Screening crystals that contain gallium by minimum direct gap

The search covers 11 crystals that contain gallium and seeks a minimum direct gap of 1.6 eV, within 0.1 eV, using r2SCAN+D3(BJ) in VASP for one candidate after another.

For each candidate, the volume per atom is already known from earlier calculations:

```
candidate      structure  volume per atom (Å³)
GaInAs2              R3m                  25.3
Ga6Se5S               Cm                  24.0
GaIn7Te4Se4           Pm                  32.2
Ga2In6Te3Se5          Pm                  30.7
GaSeBr7               Pc                  33.7
Ga2SeS             P-3m1                  23.0
Ga8Te3Se3S2           Pm                  25.9
Al4GaAs3P2         I-4m2                  21.6
GaB5N6             P-62m                   9.6
AlGa2In3Se3S3         Cm                  25.3
GaAgO2              R-3m                  11.9
```

Among crystals that contain gallium, a larger volume per atom mostly goes with a smaller minimum direct gap, according to earlier results. The search uses this to choose candidates.

A calculation for Al4GaAs3P2, the first candidate, gives a minimum direct gap of 1.9 eV. The result exceeds the target. The search moves to a larger volume per atom and takes Ga2SeS (23.0 Å³), which gives 1.8 eV. Too high. A candidate with a larger volume per atom follows, namely Ga6Se5S at 24.0 Å³, and yields 1.5 eV. The crystal therefore fits the target, which ends the search.